We want the biaxial strain in the (0001) plane at which the strain normal to the plane of MgZnO2 (P3m1) reaches 1.647 %, within 0.200 %, and we find it with PBEsol calculations in Quantum ESPRESSO 7.5. Here the calculations cover -1.5, -0.75, +0.75 and +1.5 % and no other settings.

Running first at +0.75 %, we get −0.974 %. Right now we are too low. Here the physics helps: a crystal that is stretched in a plane usually gets thinner across it. That points us to −0.75 %, which gives 0.855 %. Fitting a straight line to the last two results, we land at roughly −1.40 %. The closest setting is −1.5 %, and there we get 1.659 %. We are within the tolerance now, so we can stop. In total it takes three runs.

Here are all the runs we just went through, in the order we made them.

```
strain (%),normal strain (%)
0.75,-0.974
-0.75,0.855
-1.5,1.659
```